The biaxial strain in the (0001) plane required for a set band gap in YCuO2 (R-3m)

The task is to determine the biaxial strain in the (0001) plane that brings the band gap of YCuO2 (R-3m) to 2.560 eV, allowing a deviation of 0.006 eV. Each run is a WC calculation in SIESTA. Consider only 0, +0.8, +1.6 and +2.4 %, since runs at any other setting are not possible here.

At +1.6 %, the calculation yields 2.619 eV. The value is above the target, and a single point gives no direction. We therefore try +2.4 %, which gives 2.563 eV. This lies within the tolerance, and the search ends.